The task is to set the share of Ta replaced by Nb so that the density of K3Ta3B2O12 (P-62m) is 3.8 g/cm³, give or take 0.1 g/cm³. We use PBEsol calculations in Quantum ESPRESSO 7.5. Only the following settings are possible for the runs: 0, 33.3, 66.7 and 100 %.

We begin with a run at 33.3 %. It gives 5.0 g/cm³. The value is too high. With only one run, we do not know which direction helps. We try 0 % next and get 5.5 g/cm³. The result moved away from the target. We turn around and run at 66.7 %. It gives 4.4 g/cm³. The last step helped, but it was too small. The next run is at 100 %, further on. It gives 3.9 g/cm³. That is close enough to the target of 3.8 g/cm³. The search stops here.